Which of 9 crystals of four elements has a band gap of 2.811 eV, within 0.200 eV? We calculate the band gap for one candidate at a time, with RPBE in GPAW. The atom positions and cell shapes come from an earlier relaxation with PBEsol. The table below gives the mean atomic mass of each candidate, which is known in advance.

| candidate | mean atomic mass (u) |
|---|---|
| La2ScAlO6 (Fm-3m) | 45 |
| InAuAsCl (R3m) | 106 |
| CsSeCN (Pnma) | 59 |
| TiSnPb2O6 (Pmm2) | 68 |
| LiPt4Bi2P (P4/mmm) | 155 |
| TaIr2MoSi2 (Pmc2_1) | 120 |
| AlGaAsN (P3m1) | 46 |
| GeSnPb3C3 (Pm) | 106 |
| HfSiGe2O8 (C2) | 40 |

Among crystals of four elements, a higher mean atomic mass mostly goes with a smaller band gap, according to earlier results. The search uses this to pick the next candidate.

The search begins with TaIr2MoSi2. The calculation gives 0.000 eV.

That falls short. Next is CsSeCN, whose mean atomic mass is lower at 59 u. The calculation yields 3.897 eV.

A linear estimate points to a mean atomic mass near 76 u. The nearest remaining candidate is TiSnPb2O6, with 68 u. Its result is 2.249 eV.

So the search comes up empty. The wanted mean atomic mass should sit between 59 u and 68 u. That follows from the results so far and from the rule that guided the search. But none of the remaining candidates lies in that range. The closest was TiSnPb2O6, with 2.249 eV.